### Required biaxial strain in the (001) plane for a given volume per atom of TaNO (P2_1/c)

I want to know at what biaxial strain in the (001) plane the volume per atom of TaNO (P2_1/c) comes to 10.700 Å³, within 0.030 Å³, and I determine this from PET-MAD-S 1.6 calculations run in UPET 0.3.1. Only the following settings can be run: -4.5, -3, -1.5 and 0 %.

My first setting was −1.5 %, which gives 10.481 Å³.

The value so far is too low. Since stretching a crystal usually gives it more volume, I moved to 0 %, which gave 10.694 Å³. This value is acceptable, and I stopped the search.